## Screening films that contain zirconium by ionisation energy

We look for an ionisation energy of 7.24 eV, within 0.10 eV, among 8 films that contain zirconium. The candidates are calculated one after the other with PBE, run in CP2K. For every candidate, the band gap is already known from earlier calculations. Here they are.

| candidate | crystal structure | film | band gap (eV) |
|---|---|---|---|
| ZrSiO4(100) | I-4m2 | 7.4 Å | 3.04 |
| Zr2Hf3O10(001) | – | 8 Å, Zr at the surface | 2.98 |
| ZrHfO4(010) | Pc | 15.9 Å | 3.80 |
| ZrSe2(100) | Pca2_1 | 10.0 Å | 0.84 |
| CaZrSb2(11-20) | R-3m | 4.2 Å | 0.87 |
| ZrTiO4(001) | P2/c | 10.2 Å | 2.32 |
| Zr3Se2O4(100) | – | 7 Å, Se at the surface | 0.22 |
| ZrHf2TiO8(010) | Cmm2 | 6.8 Å | 3.36 |

Among films that contain zirconium, a larger band gap has mostly gone with a higher ionisation energy in earlier results. This helps us decide which candidate to try.

The search opens with Zr2Hf3O10(001), whose ionisation energy turns out to be 5.07 eV. The result falls short of the target. So we look for a larger band gap and take ZrHfO4(010), with 3.80 eV. Its result is 7.39 eV. A linear estimate from the last two results points to a band gap of about 3.75 eV. Among the remaining crystals, ZrHf2TiO8(010) is closest at 3.36 eV, and it yields 7.37 eV. We are above the target, so the next crystal should have a smaller band gap. ZrSiO4(100) fits, with 3.04 eV, and gives 5.88 eV. Let us take stock. The results so far, combined with the rule that guided our choices, say that the crystal we seek should have a band gap between 3.04 eV and 3.36 eV. Checking the list of untried candidates, we find none in this range. The search therefore ends without a find. For comparison, the closest value seen across four runs was 7.37 eV, for ZrHf2TiO8(010).